Finding the biaxial strain in the (0001) plane that sets the volume per atom of YAlGaInO6 (R3)

We look for the biaxial strain in the (0001) plane at which YAlGaInO6 (R3) has a volume per atom of 10.62 Å³, within 0.01 Å³. The runs use PBEsol in the unnamed code. Calculations exist for -0.5, 0, +0.5 and +1 % and for no other settings.

A first calculation at +1 % returns 10.79 Å³. Because stretching a crystal usually gives it more volume, a result that is too high calls for a move toward 0 %. That run gives 10.67 Å³. A linear estimate from the last two runs points to about -0.42 %. We run the nearest setting, -0.5 %, and get 10.61 Å³. The result meets the tolerance. We stop here.